Which of 15 films with (100) faces has an ionisation energy of 5.23 eV within 0.06 eV? To answer this, candidates were calculated one after another using PBEsol as implemented in VASP 6.6.1.

Each candidate's band gap is already known from earlier calculations, and the values are tabulated as follows.

```
candidate	crystal structure	film	band gap (eV)
CaLaAlO4(100)	I4mm	7.4 Å	3.164
GeSn(100)	Pmma	8.6 Å, H-capped	0.599
Ag5Br2Cl3(100)	Immm	5.9 Å	0.537
Al3In2AsP4(100)	Imm2	8.0 Å	1.315
Cd3TeSeS(100)	Imm2	4.4 Å	1.632
BaSrHf2O6(100)	I-42m	11.6 Å	3.717
AlGa2N3(100)	Cmc2_1	9.5 Å	2.267
Ga4InAs5(100)	I-4	4.6 Å	0.487
ZnO(100)	P4_2/mnm	11.1 Å	0.956
In2PN(100)	Pmn2_1	7.6 Å	0.853
ZrHfO4(100)	P2_1	5.0 Å	3.345
MgZn3CdSe5(100)	Imm2	8.2 Å	1.764
Ga3AsP2(100)	Cmc2_1	17.5 Å	1.177
GaAl3N4(100)	Pmn2_1	7.8 Å	2.464
NaLiGa2Te4(100)	I-4	10.1 Å	1.541
```

Previous results for films with (100) faces show a general tendency for the ionisation energy to be higher when the band gap is larger, and candidates were chosen with this in mind.

Starting with ZrHfO4(100), the calculated ionisation energy is 7.25 eV.

The value lies above the target. The next candidate, Ga4InAs5(100), has a smaller band gap of 0.487 eV and yields 4.74 eV.

Joining the last two points by a straight line suggests a band gap of roughly 1.045 eV. We therefore calculated ZnO(100) (0.956 eV), the closest of those left, obtaining 5.72 eV.

From the last two results, a linear estimate gives a band gap of approximately 0.722 eV. Among the candidates not yet calculated, GeSn(100) (0.599 eV) is nearest, and its value is 4.42 eV.

A linear estimate from the two most recent results places the target near a band gap of 0.821 eV. The nearest remaining candidate is In2PN(100), with 0.853 eV, which yields 5.28 eV.

This is the crystal sought, identified after five runs.